The target is a maximum gap near the Fermi level of 2.577 eV with a tolerance of 0.100 eV, among 12 point defects in crystals that contain aluminium. Calculations use LDA in SIESTA, one candidate at a time.

Known changes in volume per atom from earlier calculations, one per candidate:

<table>
<tr><th>candidate</th><th>crystal structure</th><th>defect</th><th>change in volume (%)</th></tr>
<tr><td>ScAlGa2O6</td><td>R3</td><td>8.33% N</td><td>1.3</td></tr>
<tr><td>Sc3Al2N5</td><td>R-3m</td><td>20% O</td><td>0.1</td></tr>
<tr><td>InAlSb2</td><td>P3m1</td><td>11.1% Zn</td><td>-1.4</td></tr>
<tr><td>AlGa2In2N5</td><td>Imm2</td><td>20% C</td><td>2.6</td></tr>
<tr><td>GaAlN2</td><td>P-4m2</td><td>12.5% Ge</td><td>0.4</td></tr>
<tr><td>AlIn5P6</td><td>Pm</td><td>Hg-doped, cell of 24 atoms</td><td>-0.5</td></tr>
<tr><td>Ba2AlSbO6</td><td>Fm-3m</td><td>Zn-doped, cell of 40 atoms</td><td>1.9</td></tr>
<tr><td>Al2InN3</td><td>Cmc2_1</td><td>8.33% O</td><td>1.3</td></tr>
<tr><td>AlIn3P4</td><td>R3m</td><td>Zn-doped, cell of 32 atoms</td><td>-0.5</td></tr>
<tr><td>Al3InAs4</td><td>P-43m</td><td>Si-doped, cell of 32 atoms</td><td>0.1</td></tr>
<tr><td>Al3InO6</td><td>R3</td><td>16.7% N</td><td>2.3</td></tr>
<tr><td>GaAlSb2</td><td>R3m</td><td>14.3% Zn</td><td>-0.5</td></tr>
</table>

Earlier calculations on point defects in crystals that contain aluminium show changes in volume per atom and maximum gaps near the Fermi level rising mostly together: a larger change in volume per atom tends to come with a larger maximum gap near the Fermi level. The search relies on this.

Hg-doped AlIn5P6 is calculated first and gives 0.819 eV. The last result is below the target, so Al3InO6 with 16.7% N follows, whose change in volume per atom of 2.3 % is larger. It yields 2.611 eV. This is the crystal the search was looking for. It took two runs.